# On the share of Ni replaced by Pd required for a given density of states near the Fermi level of FeNiPt (Cm)

The question is at which share of Ni replaced by Pd the density of states near the Fermi level of FeNiPt (Cm) reaches 0.91 states/eV per atom, within 0.01 states/eV per atom. I approached it with PBEsol calculations in SIESTA 5.4.2. These values refer to structures relaxed beforehand with PBE. No settings other than 0, 25, 50, 75 and 100 % can be used for the runs.

At 0 %, the calculation gives 0.97 states/eV per atom. Since the starting point was an extreme setting and the result was too high, the search can only move in one direction. The next candidate is 25 %, and it yields 0.93 states/eV per atom.

Still short of the target, though moving the right way. A run further along, at 50 %, gave 0.91 states/eV per atom. The result is within the tolerance, which ends the search after three runs.

For reference, the table below lists all runs described above, in the order in which they were made.

```
share replaced (%)  DOS within 0.4 eV of the Fermi level (states/eV per atom)
0                                                                        0.97
25                                                                       0.93
50                                                                       0.91
```